Target: bulk modulus of 66 GPa, tolerance 1 GPa. Candidates: 9 crystals that contain sulfur. Method: PBE+D3. Program: CP2K. Calculations are made one candidate at a time.

The candidates and their volume per atom, as obtained in earlier calculations:

```
candidate	structure	volume per atom (Å³)
Ag2S	Pn-3m	26.3
ZnIn2S4	I-4	23.8
In2SeS	P-6m2	28.6
Cd3Bi2S2Cl8	C2/m	26.8
CdZnS2	P3m1	22.5
GaInS2	R3m	24.2
Mg3ZnS4	Pm-3m	17.6
SnS2	Fd-3m	24.0
Cd5Hg2TeS6	R3m	27.0
```

In earlier results for crystals that contain sulfur, crystals with a larger volume per atom mostly had a lower bulk modulus, and this is used to direct the search.

1. The first candidate is Cd5Hg2TeS6. Its bulk modulus is 53 GPa.
2. To raise the result, GaInS2 is chosen, whose volume per atom is smaller (24.2 Å³). Its value is 32 GPa.
3. The outcome for GaInS2 does not follow the rule of thumb, so volume per atom cannot be the only relevant quantity. The search continues with the remaining candidates. Since the value falls short of the target, the search moves to a smaller volume per atom. Mg3ZnS4, at 17.6 Å³, gives 80 GPa.
4. The value is too high. CdZnS2, with its larger volume per atom of 22.5 Å³, is calculated next and yields 66 GPa.

This is the crystal that was looked for. No further candidates are examined.